## Selecting from crystals of space group R3m by transverse speed of sound

Calculations with PET-OMat-S in UPET 0.3.1 are used to search 14 crystals of space group R3m. The target is a transverse speed of sound of 1.248 km/s, with a tolerance of 0.100 km/s. One candidate is calculated at a time. We begin with known results. Earlier calculations provide the volume per atom of each candidate, as listed below.

\begin{tabular}{lr}
\hline
candidate & volume per atom (Å³) \\
\hline
Nb3V3Fe2 & 14.361 \\
Zr2Hf2N3 & 13.613 \\
Al5As3P2 & 22.441 \\
MgCd3HgS5 & 25.691 \\
Ga4SbAsP2 & 23.771 \\
HfTaNb2C4 & 11.623 \\
CdNiS2 & 20.434 \\
GaAuTe2 & 31.900 \\
ZnPtP2 & 19.732 \\
Ga3B2P5 & 16.996 \\
NaCrSeS & 19.562 \\
Sc3AlInN5 & 11.213 \\
Al4CoAs4Se & 23.055 \\
Al8SbAs2P5 & 22.519 \\
\hline
\end{tabular}

For crystals of space group R3m, earlier results indicate that the volume per atom and the transverse speed of sound tend to move in opposite directions. This informs which candidate to try. First, Ga4SbAsP2 is calculated. Its transverse speed of sound is 2.779 km/s. This is too high. The next candidate should have a larger volume per atom. We take GaAuTe2, with a volume per atom of 31.900 Å³. It gives 1.322 km/s. The search is complete after two runs. This is the crystal sought.